**A crystal with the wanted band gap among crystals that contain gallium**

I looked for a band gap of 5.040 eV, within 0.200 eV, among 13 crystals that contain gallium. Each candidate was calculated in turn, using HSE06 in the unnamed code. Before these runs, the structures were relaxed with a different method, PBEsol.

The mean atomic mass is already known for every candidate. Here it is:

| candidate | structure | mean atomic mass (u) |
|---|---|---|
| Al2Ga4SbP5 | Pm | 51 |
| Ga3InN4 | P3m1 | 48 |
| AlGa2As3 | I-4m2 | 65 |
| Sc3GaN4 | Pmmm | 33 |
| Al2Ga5InN8 | P-42m | 39 |
| Na4AlGaNi2F14 | C2/m | 26 |
| GaGeBiSe4 | I-4m2 | 95 |
| Ga2In4Sb5P | P3m1 | 103 |
| Sc2GaCo | P4/mmm | 55 |
| GdY3Ga4O12 | Pm | 45 |
| ScAl3Ga4O12 | P1 | 30 |
| Ga4InAs5 | R3m | 77 |
| YGaN2 | P4/mmm | 47 |

Earlier results help here. For crystals that contain gallium, those with a higher mean atomic mass mostly show a smaller band gap. So the mean atomic mass guides the search.

First up was YGaN2. The result was 0.000 eV.

The result was below the target. So I went to a lower mean atomic mass and chose ScAl3Ga4O12 (30 u). That gave 5.012 eV.

That matches 5.040 eV within the tolerance. This is the one. It took two runs.